# Finding a crystal with a chosen effective electron mass among crystals that contain oxygen

Calculations with vdW-DF-C09 in SIESTA 5.4.2 are made for one candidate after another, to find which of 13 crystals that contain oxygen has an effective electron mass of 0.55 mₑ within 0.02 mₑ. The structures used were those relaxed previously with r2SCAN, a separate method. From earlier calculations, the candidates have the following values of minimum direct gap.

| candidate | minimum direct gap (eV) |
|---|---|
| LiWBiO6 (Imma) | 1.52 |
| BaCaHf2O6 (Amm2) | 3.94 |
| Si2GeSnO8 (P1) | 3.21 |
| Ti2SiSnO8 (Pmmm) | 1.21 |
| MgZnCdO3 (Cmc2_1) | 0.97 |
| Ba2SrTi3O9 (Cmmm) | 1.94 |
| Ta2O5 (Pmm2) | 2.59 |
| LaLuO3 (P3m1) | 4.29 |
| LaTaSn2O6 (Fm-3m) | 1.23 |
| Ba2Ti3PbO9 (P-3m1) | 2.05 |
| Li2TaNbO6 (R-3) | 2.91 |
| I2O5 (P2_1/c) | 2.63 |
| Zr3HfO8 (Pmmm) | 3.47 |

The choice is guided by earlier results for crystals that contain oxygen: in these, a larger minimum direct gap mostly accompanies a larger effective electron mass. First, LaTaSn2O6 is calculated, giving 0.26 mₑ. Since the result is too low, Ta2O5 is chosen next for its larger minimum direct gap of 2.59 eV. The result is 0.55 mₑ. This lies within the tolerance of the target, and the crystal is the one looked for. The search ends after two runs.